Out of 9 films that contain scandium, which one has a surface energy of 1.240 J/m², to within 0.090 J/m²? I calculated the candidates one by one with PET-MAD-S 1.6 in UPET.

Earlier calculations give the mean nearest-neighbour distance for every candidate, listed below.

| candidate | crystal structure | film | mean nearest-neighbour distance (Å) |
|---|---|---|---|
| ScInTe2(11-20) | R-3m | 10.4 Å | 2.95 |
| LuScP2(110) | P4/mmm | 5.4 Å | 2.66 |
| ScNbB2(100) | Pmn2_1 | 7.9 Å | 2.07 |
| LaScGe(100) | I4/mmm | 8.6 Å | 2.90 |
| ScCd(110) | CsCl type | 14.8 Å | 3.04 |
| Sc2VN3(10-10) | P-3m1 | 8.0 Å | 2.03 |
| Sc3InN4(11-20) | R-3m | 4.9 Å | 2.15 |
| ScTaRu2(110) | Heusler | 6.7 Å | 2.66 |
| YScAs2(110) | P4/mmm | 5.6 Å | 2.75 |

Earlier results for films that contain scandium suggest that a larger mean nearest-neighbour distance usually goes with a lower surface energy, and we use that to guide the choice.

1. For the first calculation I took ScTaRu2(110). The result is 2.613 J/m².
2. Too high, so the next choice is ScInTe2(11-20), whose mean nearest-neighbour distance is larger at 2.95 Å. The result is 0.466 J/m².
3. Drawing a straight line through the last two points, the target corresponds to a mean nearest-neighbour distance near 2.85 Å. The nearest remaining crystal is LaScGe(100) (2.90 Å), which gives 1.182 J/m².

With this result the crystal counts as a match for 1.240 J/m², and no further candidates need to be checked.